# Finding the pressure that gives BeTe (zinc blende) a chosen volume per atom

Calculations with PET-OMAD-S in UPET 0.3.1 are used to find the pressure at which the volume per atom of BeTe (zinc blende) comes to 20.30 Å³, within 0.09 Å³. Runs are possible at 0, 2, 4 and 6 GPa, and not at any setting in between.

The search starts at 0 GPa, with a result of 22.13 Å³. Here the value is too high, and pressure lowers the volume per atom. This points to 2 GPa as the next setting, which yields 21.43 Å³.

Following a straight line through the last two runs, the target lies near 5.2 GPa. The next run uses 6 GPa, the nearest setting, and gives 20.30 Å³. The target, 20.30 Å³, is reached within the tolerance, so the search ends.